We searched 9 films with (110) faces that contain carbon for a surface energy of 3.50 J/m² (within 0.10 J/m²). The surface energy of each candidate was computed in turn with PET-MAD-S 1.6 in UPET.

The mean nearest-neighbour distance of each candidate is known from earlier calculations and is listed below.

```
candidate	crystal structure	film	mean nearest-neighbour distance (Å)
TiTa2W2C5(110)	I4/mmm	6.6 Å	2.1162
TiTa2C3(110)	I4/mmm	8.8 Å	2.1236
Si2GeC(110)	Pmn2_1	9.2 Å	1.9986
TiVCN(110)	P4/mmm	6.2 Å	2.0348
ZrC(110)	rock salt	11.6 Å	2.2846
CaAl2C2(110)	P2/m	10.0 Å	2.0214
TaC(110)	rock salt	6.3 Å	2.1212
NbC(110)	zinc blende	6.8 Å	2.0297
NbWC2(110)	P4/mmm	8.8 Å	2.1123
```

Earlier work on films with (110) faces that contain carbon shows that their mean nearest-neighbour distance and surface energy mostly rise together: a larger mean nearest-neighbour distance tends to mean a higher surface energy. This informs our choice. For CaAl2C2(110), the first candidate, we obtain 0.47 J/m². This is too low, so we turn to a crystal with a larger mean nearest-neighbour distance: ZrC(110), whose mean nearest-neighbour distance is 2.2846 Å. It gives 3.48 J/m². This is within the tolerance of the target value, so this crystal is the one we were looking for, found after two runs.